This section describes a search among 10 bismuth-doped crystals that contain tin for a substitution energy of 0.75 eV, within a tolerance of 0.09 eV. Each candidate was calculated in turn with PET-OMat-S as implemented in UPET 0.3.1. Earlier calculations give the distance to the site's neighbours of every candidate. These values are collected in the table below.

\begin{tabular}{lrrr}
\hline
candidate & crystal structure & defect & mean distance to neighbours (Å) \\
\hline
Sn2PbSe2S & P3m1 & Bi-doped, cell of 24 atoms & 2.977 \\
Si2GeSnC2 & P3m1 & Bi-doped, cell of 24 atoms & 2.430 \\
Si8GeSn & R3m & Bi-doped, cell of 40 atoms & 2.658 \\
Si2Ge9Sn & P3m1 & Bi-doped, cell of 48 atoms & 2.732 \\
SnSiO4 & P-42\_1m & Bi-doped, cell of 24 atoms & 2.194 \\
SiGe3Sn2N8 & Pm & Bi-doped, cell of 28 atoms & 2.158 \\
CdSnO3 & R32 & Bi-doped, cell of 30 atoms & 2.283 \\
GeSnO4 & Cmmm & Bi-doped, cell of 24 atoms & 2.199 \\
Ge7Sn & R3m & Bi-doped, cell of 32 atoms & 2.749 \\
MgZnSn2O6 & R3 & Bi-doped, cell of 40 atoms & 2.255 \\
\hline
\end{tabular}

Among bismuth-doped crystals that contain tin, a larger distance to the site's neighbours mostly goes with a lower substitution energy, according to earlier results. This guides which candidate to try next. For the first candidate, Bi-doped GeSnO4, the calculation yields a substitution energy of 2.59 eV. This is too high, so the next candidate should have a larger distance to the site's neighbours. We chose Bi-doped Si2Ge9Sn, with a distance to the site's neighbours of 2.732 Å, which gives 0.72 eV. With this result, the crystal is identified after two runs.